The strain along [010] under uniaxial stress at which NiPd2RuSi4 (Pm) attains a given uniaxial stress

The strain along [010] under uniaxial stress is sought at which NiPd2RuSi4 (Pm) has a uniaxial stress of -0.655 GPa, within 0.100 GPa, using calculations with PBEsol in VASP. No settings other than -1, -0.5, +0.5 and +1 % were accessible to the calculations.

The initial run at +0.5 % yields 0.602 GPa.

Since more stretching needs more tensile stress and the present value is too high, -0.5 % is the natural next setting. It yields -0.650 GPa.

The result meets the target of -0.655 GPa within the tolerance, so the search stops here.